Among 11 crystals of three elements, a crystal with a formation energy of −2.160 eV/atom, within 0.100 eV/atom, was sought. The formation energy was calculated for one candidate at a time with PBE in CP2K 2026.2.

Values of the mean nearest-neighbour distance from earlier calculations are collected below for all candidates.

```json
[
  {"candidate": "TaWO4", "structure": "Cmmm", "mean nearest-neighbour distance (Å)": 2.0005},
  {"candidate": "Ti4SiGe3", "structure": "Cm", "mean nearest-neighbour distance (Å)": 2.5958},
  {"candidate": "W4BS", "structure": "I-4m2", "mean nearest-neighbour distance (Å)": 2.2359},
  {"candidate": "Li3Al2Sb2", "structure": "C2/m", "mean nearest-neighbour distance (Å)": 2.7248},
  {"candidate": "Ti3SiO8", "structure": "Cmmm", "mean nearest-neighbour distance (Å)": 1.8748},
  {"candidate": "LuVMo2", "structure": "P2/m", "mean nearest-neighbour distance (Å)": 2.6509},
  {"candidate": "Ag4WO4", "structure": "I4/mmm", "mean nearest-neighbour distance (Å)": 2.1187},
  {"candidate": "Ta4VC5", "structure": "C2/m", "mean nearest-neighbour distance (Å)": 2.1650},
  {"candidate": "Al3BiO6", "structure": "Cm", "mean nearest-neighbour distance (Å)": 1.8883},
  {"candidate": "Hf5Ti5Nb2", "structure": "Pc", "mean nearest-neighbour distance (Å)": 2.8208},
  {"candidate": "Si3Sn2C", "structure": "P3m1", "mean nearest-neighbour distance (Å)": 2.2798}
]
```

Earlier results for crystals of three elements show that those with a larger mean nearest-neighbour distance mostly have a higher formation energy. This trend guided the choice of candidates.

The first candidate is Ti4SiGe3, with a formation energy of −0.439 eV/atom.

Since the value exceeds the target, Ag4WO4 was taken next because of its smaller mean nearest-neighbour distance of 2.1187 Å. The result is −0.703 eV/atom.

The result is too high. The next candidate, Ti3SiO8, has a smaller mean nearest-neighbour distance (1.8748 Å) and gives −2.860 eV/atom.

A straight line through the last two points reaches the target at a mean nearest-neighbour distance of about 1.9540 Å. Among the candidates not yet calculated, TaWO4 (2.0005 Å) is closest and yields −2.245 eV/atom.

The result matches the target of −2.160 eV/atom within the tolerance, so this is the crystal sought.